# The pressure at which InGaZnO4 (R3m) reaches the target maximum zone-centre phonon frequency without LO shift

The aim is to find the pressure at which InGaZnO4 (R3m) has a maximum zone-centre phonon frequency without LO shift of 698.6 cm⁻¹, to within 2.0 cm⁻¹. Each run uses r2SCAN in the unnamed plane-wave code. No setting other than 0, 2.5, 5 and 10 GPa is available for a run.

The first run, at 0 GPa, gives 648.1 cm⁻¹. A value too low at the extreme setting leaves settings on one side only. Of these, 2.5 GPa comes next. Its result is 661.3 cm⁻¹. By a linear estimate from the two most recent runs, the target lies at about 9.6 GPa. At 10 GPa, the nearest available setting, the result is 697.6 cm⁻¹. This is within the tolerance, and the search ends.

The runs described above are listed below in the order in which they were made.

\begin{tabular}{lr}
\hline
pressure (GPa) & max. phonon at Γ, no LO shift (cm⁻¹) \\
\hline
0 & 648.1 \\
2.5 & 661.3 \\
10 & 697.6 \\
\hline
\end{tabular}